We search 13 crystals that contain tungsten for one with a density of 11.031 g/cm³, within 0.300 g/cm³, and calculate the density with PBE in VASP for one candidate at a time. For every candidate, the mean atomic mass is known in advance. The table lists it.

| candidate | mean atomic mass (u) |
|---|---|
| VWB4 (P-6m2) | 46.3 |
| NbW4C5 (I4/mmm) | 88.8 |
| NbVWO6 (Cm) | 47.1 |
| Ta2NbWSe8 (P2/m) | 105.9 |
| V2WCN2 (P3m1) | 54.3 |
| Nb4WC5 (R-3m) | 61.6 |
| W3GeSn5 (Fmm2) | 135.3 |
| ZrW2Mo (P2/m) | 138.7 |
| NiWPb2O6 (I4/m) | 75.3 |
| WMo2TeO12 (I4mm) | 43.5 |
| WSO2 (P4/mmm) | 62.0 |
| CrWO4 (Immm) | 50.0 |
| ZrWN2 (Imm2) | 75.8 |

Among crystals that contain tungsten, a higher mean atomic mass mostly goes with a higher density, according to earlier results. The search uses this to pick candidates. Our first calculation, for CrWO4, yields a density of 7.734 g/cm³. The result is too low, so we move to a crystal with a higher mean atomic mass: NbW4C5, with 88.8 u. It gives 13.835 g/cm³. A linear estimate from the last two results suggests a mean atomic mass of roughly 71.0 u. The closest remaining candidate is NiWPb2O6, with 75.3 u, whose calculation yielded 9.720 g/cm³. By linear estimate from the last two results, the target lies near a mean atomic mass of 79.6 u. The closest remaining candidate, ZrWN2 at 75.8 u, gives 11.171 g/cm³. The result identifies this crystal as the one sought, which completes the search.